Question: at what pressure does the mean nearest-neighbour distance of Na2CuCl3 (P-3m1) reach 2.57 Å, within 0.01 Å? I answered this with WC calculations in SIESTA 5.4.2. The setting can only take the values 0, 3, 6 and 12 GPa.

The initial calculation at 0 GPa gives 2.67 Å. Current result: too high. Pressure usually brings the atoms closer together, so the correction points one way, and 3 GPa is the next run. It gives 2.61 Å. A straight-line estimate through the last two runs gives about 5.0 GPa. Running the nearest setting, 6 GPa, yields 2.57 Å. That is close enough to 2.57 Å to be within the tolerance, so no further runs are needed.

Each run mentioned above is listed below, in the order it was performed.

| pressure (GPa) | mean nearest-neighbour distance (Å) |
|---|---|
| 0 | 2.67 |
| 3 | 2.61 |
| 6 | 2.57 |